**Biaxial strain in the (001) plane and the density of K2TaNbO6 (Fm-3m)**

We seek the biaxial strain in the (001) plane that brings the density of K2TaNbO6 (Fm-3m) to 5.78 g/cm³, within 0.01 g/cm³, using PBE calculations in GPAW 26.7.0. Restriction: the setting is limited to -2.4, -1.6, -0.8 and 0 %.

The first run is at 0 % and gives 5.71 g/cm³.

Result so far: too low. Known relation: stretching a crystal usually lowers its density. Next setting accordingly: -0.8 %. Value: 5.78 g/cm³.

This is within the tolerance, and the search ends.